### Setting biaxial strain in the (100) plane for a target strain normal to the plane in Re2MoO9 (P4/mmm)

This entry seeks the biaxial strain in the (100) plane at which Re2MoO9 (P4/mmm) has a strain normal to the plane of −0.23 %. A deviation of 0.03 % is accepted. The runs use MACE-MPA-0 in MACE 0.3.16. Runs are available only at the following settings: -2, -1, +1 and +2 %.

Run one is at −2 %. It gives 0.30 %. The value so far is too high. It is known that a crystal that is stretched in a plane usually gets thinner across it. The next setting is chosen on the side this points to. That setting is +1 %. It gives −0.13 %. A straight line through the last two runs reaches the target at about +1.7 %. The nearest available setting is +2 %. It gives −0.23 %. This value counts as a match for the target of −0.23 %. The search ends here.